## Finding the biaxial strain in the (001) plane that gives GaAlP2 (P-4m2) a prescribed minimum direct gap

The minimum direct gap of GaAlP2 (P-4m2) is to be brought to 1.768 eV, with a tolerance of 0.010 eV, by varying the biaxial strain in the (001) plane. All values are obtained from rSCAN calculations in GPAW. Calculations can be carried out at the following settings only: 0, +0.5, +1 and +1.5 %.

First, the calculation is carried out at 0 %. The result is 1.910 eV. The value from the first run, made at a limiting setting, is too high. The search is thus confined to one side, and +0.5 % is tried next, giving 1.854 eV. A straight line through the last two runs reaches the target at about +1.27 %. The nearest available setting is +1.5 %, which gives 1.733 eV. If the last two points are joined by a straight line, the target is met at roughly +1.21 %. At +1 %, the nearest setting that can be used, the result is 1.793 eV. The search is ended without success. Although 1.768 eV is bracketed by the results for +1 % and +1.5 %, both lie outside the tolerance. The best available setting is +1 %, with 1.793 eV, while interpolation suggests that the target would be reached at about +1.21 %.